We want the strain along [010] under uniaxial stress that brings the mean nearest-neighbour distance of Si3Ge2 (C2/m) to 2.381 Å, to within 0.001 Å. Calculations with PET-OMat-S in UPET 0.3.1 are used to find it. The workflow can run calculations only at -3, -2, -1 and 0 %.

The first run, at 0 %, gives 2.388 Å.

The current value is too high. Since stretching a crystal usually moves its atoms apart, the next setting has to lie on the side that corrects this, which is −2 %. It gives 2.381 Å. Since this is close enough to 2.381 Å, within the tolerance, no further runs are needed. The search took two runs in total.